**Finding the pressure that gives Mg2ZnC3N6 (C2/m) a desired band gap**

Here the question is at which pressure the band gap of Mg2ZnC3N6 (C2/m) comes to 3.225 eV (within 0.010 eV). Calculations with BEEF-vdW in VASP provide the answer. Runs are available at 0, 4, 8 and 16 GPa and at no other settings.

At 0 GPa, the starting point, the result is 2.973 eV. Because the first run was already at a limit of the range and came out too low, the remaining choices all fall on one side. 4 GPa was next in line and produced 3.004 eV. Since the previous step had not gone far enough, we moved further in the same direction, to 16 GPa, which gives 3.224 eV. The result falls within the tolerance, so this setting is the one we keep.